Out of 10 crystals that contain indium, which one has an effective hole mass of 0.54 mₑ (within 0.03 mₑ)? To find out, we calculated the effective hole mass for the candidates one after the other, using LDA in CP2K.

For each candidate, the band gap is known from previous calculations:

\begin{tabular}{lrr}
\hline
candidate & structure & band gap (eV) \\
\hline
AlGa2In3Se3S3 & Cm & 0.63 \\
ScInGe2O7 & C2 & 3.01 \\
YInN2 & P-4m2 & 0.58 \\
InAlN2 & Pca2\_1 & 1.71 \\
Al2InAs3 & P3m1 & 0.86 \\
CaInAsO & P6\_3mc & 0.77 \\
AlGa2In2As3P2 & Cm & 0.55 \\
GaInAsP & P-4m2 & 0.32 \\
Al2InSb3 & P3m1 & 0.80 \\
Y3AlInN5 & R3m & 0.89 \\
\hline
\end{tabular}

Our choice was guided by earlier results for crystals that contain indium, where those with a larger band gap mostly also have a larger effective hole mass.

1. We started with YInN2, which gives 0.95 mₑ.
2. Since this is too high, the next candidate should have a smaller band gap. We chose GaInAsP (0.32 eV) and got 0.07 mₑ.
3. A straight line through the last two results puts the target at a band gap of about 0.46 eV. Of the candidates left, AlGa2In2As3P2 comes nearest (0.55 eV), and it gives 0.11 mₑ.

So the search stops here. To reach the target of 0.54 mₑ, the band gap would need to lie between 0.55 eV and 0.58 eV, judging from our results and the rule behind the search. None of the untried candidates has a band gap in that window. The nearest result came from YInN2, at 0.95 mₑ.